The question here is what share of Se replaced by S brings the volume per atom of Zn4HgTe2Se3 (R3m) to 24.657 Å³, to within 0.090 Å³. Calculations with Stillinger-Weber in LAMMPS 22 Jul 2025 answer it. The settings we could run are 0, 33.3, 66.7, 83.3 and 100 %. Nothing in between was computed.

First run at 100 %: 23.959 Å³.

First run: an extreme setting, and the value is too low. There is nothing further out in that direction, so the search moves the other way. 66.7 % gives 24.697 Å³. Good enough. The search ends here, after two runs in total.